Which biaxial strain in the (010) plane gives Si3SnO8 (C2/m) a minimum direct gap of 6.51 eV, to within 0.02 eV? Runs with GLLB-SC in GPAW settle the question. You start from structures that were already relaxed with r2SCAN. For this task, you pick your runs from -3, -2, -1 and 0 % and from nothing else.

Run one uses 0 % and returns 6.09 eV. The first value is too low, and the setting behind it already lies at the edge of the range. The remaining candidates all lie on one side, and -2 % comes next. It yields 6.36 eV. From a linear estimate, the target lies at about -3.1 %. You run the nearest setting, -3 %, which gives 6.51 eV. With this result the search is complete.